# A search among scandium-doped crystals that contain silicon for a crystal with a given substitution energy

Among 11 scandium-doped crystals that contain silicon, we seek one whose substitution energy equals 0.486 eV within 0.060 eV. The substitution energy is computed with r2SCAN in VASP, for a single candidate per run. The table below lists the distance to the site's neighbours of each candidate, known from earlier calculations.

| candidate | crystal structure | defect | mean distance to neighbours (Å) |
|---|---|---|---|
| TiSi | Cmmm | Sc-doped, cell of 32 atoms | 2.817 |
| Ti3TaSi4 | Pmmm | Sc-doped, cell of 32 atoms | 2.860 |
| NiSi2 | fluorite | Sc-doped, cell of 24 atoms | 2.601 |
| CaPtSi3 | I4mm | Sc-doped, cell of 25 atoms | 3.225 |
| Ti3WSi4 | Pmm2 | Sc-doped, cell of 32 atoms | 2.838 |
| ZrSiC2 | P3m1 | Sc-doped, cell of 32 atoms | 2.169 |
| Ti2Si3C5 | P3m1 | Sc-doped, cell of 30 atoms | 2.159 |
| Ta2Si | I4/mcm | Sc-doped, cell of 24 atoms | 3.034 |
| WSi2 | I4/mmm | Sc-doped, cell of 27 atoms | 2.669 |
| Ti7Nb3Si6 | P-62m | Sc-doped, cell of 32 atoms | 3.052 |
| CaSi2 | R-3m | Sc-doped, cell of 24 atoms | 2.947 |

Earlier results for scandium-doped crystals that contain silicon show that those with a larger distance to the site's neighbours mostly have a lower substitution energy. This guides the choice of the next candidate. For Sc-doped Ti2Si3C5, the first candidate, the substitution energy is 1.591 eV. That is too high, so a crystal with a larger distance to the site's neighbours is next: Sc-doped NiSi2, with a distance to the site's neighbours of 2.601 Å. It gives 2.730 eV. Sc-doped NiSi2 does not follow the rule of thumb: its result lies further from the target. This shows that the distance to the site's neighbours is not all that matters. The search continues. Since we are above the target, we move to a larger distance to the site's neighbours. Sc-doped CaPtSi3, at 3.225 Å, gives 0.481 eV. Hence this crystal is the one we set out to find, and the search ends.